Candidate by candidate, PBEsol calculations in GPAW 26.7.0 test 14 films with (100) faces for a work function within 0.1 eV of 5.8 eV.

The table below shows the mean nearest-neighbour distance of every candidate, taken from earlier calculations.

| candidate | crystal structure | film | mean nearest-neighbour distance (Å) |
|---|---|---|---|
| CaMnFeAs2(100) | I-4m2 | 5.7 Å | 2.47 |
| ZrCuSiP(100) | P4/nmm | 5.3 Å | 2.43 |
| ScVAlAs(100) | Pmn2_1 | 5.6 Å | 2.56 |
| TiNbGe2(100) | Cmmm | 5.4 Å | 2.62 |
| GaSb(100) | I-4m2 | 16.3 Å | 2.80 |
| RhGe(100) | Pnma | 8.5 Å | 2.45 |
| PtGe2(100) | Pnnm | 11.6 Å | 2.46 |
| CoNiCuRu(100) | I-4m2 | 7.1 Å | 2.41 |
| In3AsP2(100) | I4/mmm | 7.8 Å | 2.65 |
| LuCoCuP2(100) | I-4m2 | 5.6 Å | 2.34 |
| NiCu3Ag2(100) | C2/m | 8.0 Å | 2.53 |
| VO2(100) | rutile | 6.8 Å | 1.83 |
| AlBP2(100) | C2/m | 17.6 Å | 2.01 |
| MoGe2(100) | Pnma | 9.5 Å | 2.57 |

In earlier results for films with (100) faces, candidates whose mean nearest-neighbour distance is larger mostly have a work function that is smaller. This guides which one the search tries.

We begin with CoNiCuRu(100), which gives 5.1 eV. That is too low, so we pick a crystal with a smaller mean nearest-neighbour distance: AlBP2(100), with 2.01 Å. It gives 5.3 eV. Since the value lies below the target, we choose VO2(100) for its smaller mean nearest-neighbour distance, 1.83 Å. Its result is 5.7 eV. This crystal fits the target, and the search finishes after three runs.